The question is which of 10 films that contain selenium has an electron affinity of 4.222 eV, within 0.060 eV. The electron affinity is calculated with r2SCAN in GPAW 26.7.0, for one candidate at a time. These calculations start from structures relaxed with PBE.

Below, the band gap of each candidate is given. All values stem from earlier calculations.

<table>
<tr><th>candidate</th><th>crystal structure</th><th>film</th><th>band gap (eV)</th></tr>
<tr><td>TiSnSe4(110)</td><td>Imma</td><td>5.3 Å</td><td>0.702</td></tr>
<tr><td>Pb2SeS(11-20)</td><td>R-3m</td><td>8.6 Å</td><td>1.575</td></tr>
<tr><td>GaCuSe2(110)</td><td>I-42d</td><td>8.0 Å</td><td>1.244</td></tr>
<tr><td>ZnHgTeSe(11-20)</td><td>R3m</td><td>6.6 Å</td><td>1.466</td></tr>
<tr><td>Pb6SeS5(100)</td><td>C2/m</td><td>12.8 Å</td><td>1.386</td></tr>
<tr><td>Zn2SeS(11-20)</td><td>P3m1</td><td>5.9 Å</td><td>2.947</td></tr>
<tr><td>Mg3TeSeS(11-20)</td><td>P3m1</td><td>6.4 Å</td><td>2.869</td></tr>
<tr><td>HfSiSe(100)</td><td>P4/nmm</td><td>7.1 Å</td><td>0.290</td></tr>
<tr><td>CdSe2(001)</td><td>Pa-3</td><td>13.5 Å</td><td>0.997</td></tr>
<tr><td>SiSe2(110)</td><td>I-42d</td><td>10.0 Å</td><td>2.245</td></tr>
</table>

For films that contain selenium, a larger band gap mostly goes with a smaller electron affinity. The search uses this as a guide.

TiSnSe4(110) is the first candidate. Its electron affinity is 5.179 eV. Since this is too high, SiSe2(110) is chosen next. Its band gap, 2.245 eV, is larger. It gives 4.215 eV. So this crystal meets the target of 4.222 eV. The search stops.